# Screening crystals that contain tungsten by maximum zone-centre phonon frequency without LO shift

The target is a maximum zone-centre phonon frequency without LO shift of 907.8 cm⁻¹, within 20.0 cm⁻¹, and the candidates are 14 crystals that contain tungsten. Calculations with PBE in CP2K are run for one of them at a time. The following table lists the mean nearest-neighbour distance for each candidate, taken from earlier calculations.

| candidate | mean nearest-neighbour distance (Å) |
|---|---|
| TaNbW2 (F-43m) | 2.80 |
| WMo (CsCl type) | 2.75 |
| SrWO4 (I4_1/a) | 1.93 |
| CrWP4 (Cm) | 2.26 |
| WC (rock salt) | 2.18 |
| AuW (CsCl type) | 2.79 |
| TaWC2 (P4/mmm) | 2.20 |
| TiW (CsCl type) | 2.75 |
| WC (WC type) | 2.20 |
| NbWMo2 (Heusler) | 2.77 |
| Al3W (I4/mmm) | 2.71 |
| AlW2N (P6_3/mmc) | 2.34 |
| NbW (Cmmm) | 2.80 |
| RuWGe2 (Heusler) | 2.68 |

We are guided by earlier results for crystals that contain tungsten, in which those with a larger mean nearest-neighbour distance mostly show a lower maximum zone-centre phonon frequency without LO shift. For AuW, the first candidate, the maximum zone-centre phonon frequency without LO shift is 91.6 cm⁻¹. That is too low, so we turn to a crystal with a smaller mean nearest-neighbour distance: SrWO4, whose mean nearest-neighbour distance is 1.93 Å. It gives 901.6 cm⁻¹. This is the crystal we were looking for, and the search ends here.